The aim is to find, among 11 crystals of space group Pmmm, one with a minimum direct gap of 0.68 eV, to within 0.10 eV. Candidates are calculated one after another with PBE, using GPAW. Here are the formation energies of all candidates, taken from earlier calculations.

| candidate | formation energy (eV/atom) |
|---|---|
| Ge3SnO8 | -1.559 |
| Mg3HgF8 | -2.929 |
| Cs2Sn2I3Br3 | -1.189 |
| Zr2SiGeO8 | -2.602 |
| TiGe3O8 | -1.943 |
| ZrGeO4 | -2.398 |
| HfGe3O8 | -1.985 |
| Si2SnPbO8 | -1.585 |
| ZrGe3O8 | -1.974 |
| Zr3HfO8 | -3.385 |
| Cs2Sn2I3Cl3 | -1.256 |

Among crystals of space group Pmmm, a higher formation energy has mostly gone with a smaller minimum direct gap in earlier results. The search uses this to pick candidates.

The search begins with Cs2Sn2I3Br3, whose minimum direct gap is 0.40 eV. The result is too low. We move to a crystal with a lower formation energy, Cs2Sn2I3Cl3 (-1.256 eV/atom), which gives 0.32 eV. The result for Cs2Sn2I3Cl3 moved away from the target, against the rule of thumb. So formation energy alone does not settle it, and the search goes on. Since the value lies below the target, we take Ge3SnO8, whose formation energy is lower at -1.559 eV/atom. Its result is 0.71 eV. This crystal is the one that was looked for, so the search stops here.